# A search over crystals of space group P4_32_12 for a chosen minimum direct gap

Here the question is which crystal among 8 crystals of space group P4_32_12 reaches a minimum direct gap of 5.60 eV, within 0.20 eV. We calculate the minimum direct gap candidate by candidate with PBE in VASP 6.6.1. Earlier calculations already give the mean nearest-neighbour distance for each candidate, as listed in the following table.

```
candidate  mean nearest-neighbour distance (Å)
TeSe2                                    2.623
Si                                       2.377
Ge                                       2.518
GeO2                                     1.765
TeO2                                     1.912
SiO2                                     1.625
TeS2                                     2.415
CO2                                      1.380
```

Among crystals of space group P4_32_12, earlier results show that the minimum direct gap is mostly smaller when the mean nearest-neighbour distance is larger, which gives us a sensible order in which to test the candidates.

We start with TeSe2, whose minimum direct gap comes out as 0.93 eV. That falls short of the target, so we move to GeO2, which has a smaller mean nearest-neighbour distance of 1.765 Å. The calculation gives 3.25 eV. The result lies below the target. Following the rule of thumb, we pick a crystal whose mean nearest-neighbour distance is smaller, namely CO2 (1.380 Å), and obtain 6.69 eV. From the last two results, a linear estimate gives a mean nearest-neighbour distance of roughly 1.502 Å. Among the candidates left, SiO2 is nearest with 1.625 Å. The result is 5.50 eV. This crystal is therefore the one we were looking for, and the search ends here.